# Selecting a crystal from crystals of three elements by its band gap

This search looks among 14 crystals of three elements for one whose band gap is 0.551 eV within 0.100 eV, calculating candidates one by one with r2SCAN+rVV10 in VASP. Before these calculations, the structures had been relaxed with r2SCAN. For each candidate, the mean atomic mass is already available, as shown in the following table.

| candidate | mean atomic mass (u) |
|---|---|
| BeSiN2 (P3m1) | 16 |
| Cd3Te2S (I4/mmm) | 104 |
| LiTaS3 (R3c) | 57 |
| ZrSiO4 (I4_1/amd) | 31 |
| Si7GeSn4 (Cm) | 62 |
| TaAgO3 (R-3c) | 67 |
| TiFe2O4 (spinel) | 32 |
| TiGe3O8 (C2/m) | 33 |
| Mg6Sb3As (R-3m) | 59 |
| Bi2SbTe3 (P-3m1) | 154 |
| Si3Ge5Pb2 (C2) | 86 |
| InAgAu2 (Amm2) | 154 |
| Y12SiO20 (I23) | 43 |
| Cd4HgO5 (I4/m) | 73 |

Previous results for crystals of three elements suggest that their band gap mostly falls as the mean atomic mass rises, being smaller where the mean atomic mass is higher. This relation guided which candidates were tried.

Starting with Y12SiO20, the calculated band gap is 3.438 eV. The result is above the target, so Cd3Te2S, with a higher mean atomic mass of 104 u, is calculated next and gives 0.000 eV. From the last two results, a linear estimate suggests a mean atomic mass of about 94 u. Among the remaining crystals, Si3Ge5Pb2 (86 u) lies nearest and gives 0.226 eV. Following a linear estimate of about 60 u for the mean atomic mass, we choose Mg6Sb3As, the closest remaining candidate at 59 u, and obtain 0.510 eV. The search thus ends with this crystal as the one that was sought.